The task is to find the share of Ni replaced by Co at which the lattice parameter a of NiPt4 (I4/m) reaches 6.1408 Å, within 0.0009 Å. r2SCAN calculations in VASP provide the answer. The setup permits calculations at 0, 33.3, 66.7 and 100 % and at no other settings.

A first calculation at 0 % returns 6.1222 Å. The first run takes the outermost setting and undershoots the target. With settings available on one side only, 66.7 % comes next and produces 6.1338 Å. We need to go further in the same direction and run 100 %, which returns 6.1407 Å. The result lies within the tolerance, which ends the search after three runs.